Finding the share of Ir replaced by Rh at which AlIr (CsCl type) reaches a given density

We wish to determine the share of Ir replaced by Rh for which AlIr (CsCl type) has a density of 13.14 g/cm³, allowing a tolerance of 0.30 g/cm³. Each trial is a calculation with PBEsol, carried out in VASP. Only the settings 0, 25, 50, 75 and 100 % may be used for runs. Intermediate values are not accessible.

At 0 %, the initial run gives 13.61 g/cm³.

The first run was made at the extreme setting, and the value obtained is too high. Only settings on one side remain, so 50 % is taken next. It gives 10.93 g/cm³.

Since the target is bracketed by the runs at 0 % and 50 %, the next run is at 25 %, between the two. It gives 12.27 g/cm³.

The settings 0 % and 25 % are neighbours, and their results bracket the target of 13.14 g/cm³. Neither result, however, lies within the tolerance. The closer of the two is 0 %, with 13.61 g/cm³. A straight line between the two results reaches the target at about 9 %.